Goal: find among 8 films with (110) faces that contain rhodium one with a surface energy of 1.655 J/m² within 0.050 J/m². Candidates are calculated one after another using PBEsol in Quantum ESPRESSO 7.5.

Known mean nearest-neighbour distances from earlier calculations, listed by candidate:

```
candidate	crystal structure	film	mean nearest-neighbour distance (Å)
ScRh(110)	CsCl type	6.8 Å	2.70
LiAl2Rh(110)	Heusler	12.7 Å	2.54
TaRhO4(110)	I4_1md	4.7 Å	1.91
Rh(110)	fcc	5.3 Å	2.58
TiRh2W(110)	P4/mmm	7.9 Å	2.56
FeRh(110)	CsCl type	6.3 Å	2.53
AlNiCuRh(110)	Pmm2	8.6 Å	2.50
Al2RhRu(110)	P4/mmm	10.5 Å	2.55
```

Guide for this search: among films with (110) faces that contain rhodium, those with a larger mean nearest-neighbour distance mostly have a higher surface energy. This comes from earlier results. First: Al2RhRu(110). Result: 2.451 J/m². That is too high. Next comes a crystal with a smaller mean nearest-neighbour distance: AlNiCuRh(110), at 2.50 Å. It gives 1.632 J/m². This is the crystal the search was for. The search ends.